This workflow looks for the biaxial strain in the (0001) plane that brings the density of Al5Co2 (P6_3/mmc) to 4.37 g/cm³, allowing a deviation of 0.02 g/cm³, and answers the question with r2SCAN calculations in VASP. Calculations are limited to a fixed set of settings, namely -3, -1.5, 0, +1.5 and +3 %.

A first calculation at 0 % yields 4.46 g/cm³.

The latest result is too high. The next setting is taken from the side indicated by the fact that stretching a crystal usually lowers its density, so the search proceeds to +1.5 %, where the value is 4.36 g/cm³.

This meets the target within the allowed tolerance, and the search ends with two runs in total.

The runs, when interpolated, put the setting for exactly 4.37 g/cm³ at roughly +1.35 %.